For Ge4Te3Se (C2/m), the task is to find the pressure at which the lattice parameter c comes to 7.03 Å, give or take 0.01 Å. The runs were done with r2SCAN in VASP. Keep in mind that we can only run the calculations at 0, 2, 4 and 8 GPa, so the answer has to be one of those settings.

A first run at 0 GPa gives 7.20 Å.

The current result is too high, and pressure usually shortens the lattice parameters. Putting those two together, the next setting to try was 2 GPa. It gave 7.12 Å.

If the value changed linearly, the target would be reached near 4.2 GPa. So the next run is at 4 GPa, the nearest setting available, giving 7.03 Å.

This is close enough to the target of 7.03 Å, and the search ends after three runs.